Using PBEsol in VASP 6.6.1, I look for the biaxial strain in the (110) plane at which Cd2SiSnP4 (I-4) reaches a mean nearest-neighbour distance of 2.3788 Å, within 0.0020 Å. Runs are available at -2.4, -1.2, 0, +1.2 and +2.4 % and at no other settings.

I start at -2.4 % and obtain 2.3367 Å. My current result is too low, and stretching a crystal usually moves its atoms apart. I therefore chose 0 % and obtained 2.3623 Å. The linear estimate from the last two runs is about +1.5 %. I run the closest setting, +1.2 %, and get 2.3708 Å. Drawing a straight line through the last two results puts the target near +2.3 %. At +2.4 %, the nearest setting, I obtain 2.3797 Å. This meets the target within the tolerance, which ends the search after four runs.

Table of runs, in order of execution:

```
strain (%)  mean nearest-neighbour distance (Å)
-2.4                                     2.3367
0                                        2.3623
1.2                                      2.3708
2.4                                      2.3797
```